## Screening of crystals of space group P6_3mc that contain nitrogen by Young's modulus

Among 10 crystals of space group P6_3mc that contain nitrogen, the aim is to find one whose Young's modulus equals 96.41 GPa to within 5.00 GPa. Candidates are calculated one after another with PBEsol in VASP 6.6.1.

Earlier calculations provide the volume per atom for all candidates. These values are collected below.

| candidate | volume per atom (Å³) |
|---|---|
| CuTeCN | 22.823 |
| Y2AlN3 | 15.310 |
| AlIn2N3 | 13.774 |
| CuSeCN | 19.219 |
| LiCSN | 20.306 |
| Ga4SbN3 | 14.867 |
| LiRuN | 12.361 |
| LiFeN | 10.459 |
| NaSnN | 17.326 |
| MoN | 9.838 |

Among crystals of space group P6_3mc that contain nitrogen, a larger volume per atom mostly goes with a smaller value of Young's modulus, according to earlier results. The search makes use of this. First, LiFeN is calculated, giving a Young's modulus of 122.05 GPa. The result lies above the target. The search therefore moves to LiRuN, whose volume per atom is larger at 12.361 Å³, and obtains 94.75 GPa. The crystal therefore meets the requirement, and no further candidate is examined.